I search 11 crystals of space group P2/m for a minimum direct gap of 4.343 eV, within 0.200 eV. Each candidate gets its own r2SCAN calculation in GPAW 26.7.0. The geometries are those relaxed with PBE+D3(BJ), a separate step with another method. Each candidate's mean atomic mass, already known beforehand, is in the table below.

<table>
<tr><th>candidate</th><th>mean atomic mass (u)</th></tr>
<tr><td>Hf3TiS8</td><td>70.0</td></tr>
<tr><td>MgZnCl4</td><td>38.6</td></tr>
<tr><td>ZrHfS4</td><td>66.3</td></tr>
<tr><td>GaCuBr4</td><td>75.5</td></tr>
<tr><td>PtSnS4</td><td>73.7</td></tr>
<tr><td>ZnCdCl4</td><td>53.3</td></tr>
<tr><td>W2Se3S</td><td>106.1</td></tr>
<tr><td>TiPtSe2S2</td><td>77.5</td></tr>
<tr><td>ZrHf3S8</td><td>73.6</td></tr>
<tr><td>HfTiS4</td><td>59.1</td></tr>
<tr><td>CaZnCl4</td><td>41.2</td></tr>
</table>

I let earlier results for crystals of space group P2/m guide the choice. In those, the minimum direct gap is mostly smaller where the mean atomic mass is higher. The first candidate is W2Se3S, with a minimum direct gap of 1.304 eV. That is too low, so I take a crystal with a lower mean atomic mass next: PtSnS4, whose mean atomic mass is 73.7 u. It gives 1.295 eV. PtSnS4 breaks the rule of thumb and lands further from the target. The mean atomic mass is only part of it. Since the result lies below the target, I pick CaZnCl4, whose mean atomic mass is lower at 41.2 u. It gives 4.415 eV. This meets the target 4.343 eV within the tolerance, and the search ends with this crystal.